What biaxial strain in the (0001) plane brings the density of Co2Ni2Pd (R-3m) to a target value

Which biaxial strain in the (0001) plane brings the density of Co2Ni2Pd (R-3m) to 9.242 g/cm³, give or take 0.020 g/cm³? The calculations below, done with EAM in LAMMPS, settle it. Settings other than -1, 0, +1 and +2 % could not be run, so only those values are covered.

The first run, at 0 %, gives 9.492 g/cm³. Given that stretching a crystal usually lowers its density and that the result is too high, +2 % is next. That run returned 9.255 g/cm³. That is within tolerance of the target, so the search stops here.